## Finding the pressure that gives GeO2 (rutile) a target elastic constant C12

The aim of this search is to find the pressure at which the elastic constant C12 of GeO2 (rutile) reaches 217.33 GPa, within 6.00 GPa. Each run is a PBEsol calculation in VASP. Runs are available only at the following settings: 0, 4, 8 and 12 GPa.

The search starts at 12 GPa, where the result is 263.99 GPa. The first run used the setting at one end of the available range, and its result was too high. Only settings on one side of it remain, so the next run uses 4 GPa, which gives 201.28 GPa. The runs at 4 GPa and 12 GPa bracket the target. A run at 8 GPa, which lies between them, gives 230.42 GPa. Since 4 GPa and 8 GPa are neighbours among the available settings and their results bracket 217.33 GPa without either being within the tolerance, no setting satisfies the search. The best available is 8 GPa, at 230.42 GPa. Linear interpolation gives about 6.2 GPa for the target.